We look among 11 crystals that contain gallium for one with an effective hole mass of 0.09 mₑ, within 0.02 mₑ. Each candidate is calculated separately with PBEsol+D3(BJ) in GPAW. Before starting, it helps to collect what earlier calculations tell us about the band gap of each candidate:

| candidate | structure | band gap (eV) |
|---|---|---|
| GaN | wurtzite | 1.84 |
| Al2Ga2AsP3 | Amm2 | 1.21 |
| Li2Ga2TeS3 | C2 | 2.53 |
| Ga3SbAsP | Pmm2 | 0.34 |
| LiGaO2 | R-3m | 3.94 |
| Al2GaN3 | Cmc2_1 | 3.37 |
| AlGa5P6 | C222 | 1.48 |
| Al2GaAs3 | I-4m2 | 1.30 |
| Al2GaB3As3N3 | P-62m | 0.44 |
| Ga2SeS | P6_3mc | 1.02 |
| Ga2Cu2TeS3 | C2 | 0.64 |

In earlier work on crystals that contain gallium, crystals with a larger band gap mostly had a larger effective hole mass. We rely on this trend, within crystals that contain gallium, to pick the next candidate. We start with Al2Ga2AsP3 and obtain 0.24 mₑ. The value exceeds the target, so Ga2Cu2TeS3, with a smaller band gap of 0.64 eV, comes next and gives 0.26 mₑ. The value for Ga2Cu2TeS3 departs from the target, contrary to the guide. The band gap is evidently not the only thing that matters, so we keep searching. Since the result is too high, we turn to a smaller band gap and take Ga3SbAsP (0.34 eV). It gives 0.09 mₑ. This is the crystal that meets the target of 0.09 mₑ, so the search is complete.